Strain along [100] under uniaxial stress needed for a target minimum direct gap in Pb2O3 (Cmcm)

Task: find the strain along [100] under uniaxial stress at which the minimum direct gap of Pb2O3 (Cmcm) reaches 1.19 eV, within 0.02 eV. Calculations with PBEsol in Quantum ESPRESSO 7.5. Runs are available only at -2, -1, 0, +1 and +2 %.

Start at -1 %. Result: 1.11 eV. To see which way to go from a value that is too low, run at 0 %. It gives 1.03 eV.

Estimate by straight line: -2.0 %. Next run at -2 %: 1.19 eV. That meets the tolerance. No further runs needed.